The task is to find which of 12 crystals of space group Cm has a mean nearest-neighbour distance of 2.4052 Å, within 0.0300 Å. Single-candidate runs with PBEsol in the unnamed plane-wave code are used. For all candidates the mean atomic mass is available in advance, as listed below.

| candidate | mean atomic mass (u) |
|---|---|
| SiGe7Sn2 | 77.39 |
| In3Hg5O4 | 117.62 |
| Al4GaAs5 | 55.23 |
| W5Si6Ge4 | 91.88 |
| TiRuW2O8 | 53.72 |
| Ga3SbAsP | 72.80 |
| Co2NiCu | 60.03 |
| Sn4TeSe2S5 | 76.72 |
| Si2GeC | 35.20 |
| Pb2Sb2Te5 | 143.99 |
| AlIn4Sb5 | 109.51 |
| AlGa2InAs2N2 | 57.39 |

Among crystals of space group Cm, a higher mean atomic mass mostly goes with a larger mean nearest-neighbour distance, according to earlier results. The choice of the next candidate follows this trend.

The first candidate is AlGa2InAs2N2. Its mean nearest-neighbour distance comes out as 2.1065 Å.

Since the result falls short of the target, the search turns to SiGe7Sn2, whose mean atomic mass is higher, at 77.39 u. Its result is 2.4735 Å.

From the last two results, a linear estimate places the target at a mean atomic mass of about 73.67 u. The candidate nearest to this is Ga3SbAsP, with a mean atomic mass of 72.80 u. It gives 2.4209 Å.

This meets the target within the tolerance, and the search among the crystals ends here.